### Target longitudinal speed of sound among crystals of space group P2/m

The aim is to find, among 11 crystals of space group P2/m, one with a longitudinal speed of sound of 3.388 km/s (tolerance 0.100 km/s). Candidates are calculated one by one using SevenNet-l3i5 in SevenNet.

The candidates and their mean nearest-neighbour distances, as obtained in earlier calculations, are as follows:

```
candidate    mean nearest-neighbour distance (Å)
Mn2FeNi                                   2.4374
FeCo2Ni                                   2.4985
FeCo2Pt                                   2.5887
Ni3AuSn4                                  2.5838
CsLuSeS                                   2.9566
Rb2Cd8As3P3                               2.7638
Sr4ZrHfO8                                 2.2352
YScAl2N4                                  2.1530
FeCo2Pd                                   2.5911
CoNiRu2                                   2.5840
CoNi4Ru3                                  2.5274
```

Earlier results for crystals of space group P2/m show that those with a larger mean nearest-neighbour distance mostly have a lower longitudinal speed of sound, and this guided the choice of candidates.

1. Starting with FeCo2Pd, the calculated longitudinal speed of sound is 5.637 km/s.
2. With the result too high, the next choice is CsLuSeS, which has a larger mean nearest-neighbour distance (2.9566 Å). The calculation gives 3.452 km/s.

This crystal is therefore the one sought, and the search ends here.